Among 10 crystals with the Heusler structure, the search looks for one whose band gap comes to 0.446 eV, give or take 0.030 eV, calculating candidates one by one with r2SCAN+D3(BJ) in GPAW. Previous calculations supply the starting point here, namely the volume per atom of each candidate:

<table>
<tr><th>candidate</th><th>volume per atom (Å³)</th></tr>
<tr><td>Zn2AgAu</td><td>15.3</td></tr>
<tr><td>Li2CuAs</td><td>12.9</td></tr>
<tr><td>Li2AuAs</td><td>14.6</td></tr>
<tr><td>LiMg2Hg</td><td>18.7</td></tr>
<tr><td>Ba2AuAs</td><td>31.5</td></tr>
<tr><td>NaLi2As</td><td>15.9</td></tr>
<tr><td>Mg2AuAs</td><td>18.2</td></tr>
<tr><td>Sr2AuAs</td><td>27.0</td></tr>
<tr><td>Ca2AuAs</td><td>23.1</td></tr>
<tr><td>Li2TlSb</td><td>21.1</td></tr>
</table>

Past results for crystals with the Heusler structure suggest that a larger volume per atom mostly comes with a larger band gap. The search leans on that tendency when picking candidates.

The search starts with Li2AuAs, which gives 0.000 eV. That is too low, so the next candidate should have a larger volume per atom: LiMg2Hg, with 18.7 Å³. It gives 0.000 eV. Being too low, the result points towards a larger volume per atom, so Ca2AuAs is tried next. Its volume per atom is 23.1 Å³, and it yields 0.434 eV. The result sits close enough to the target to settle the matter, and the search ends with this crystal after three runs.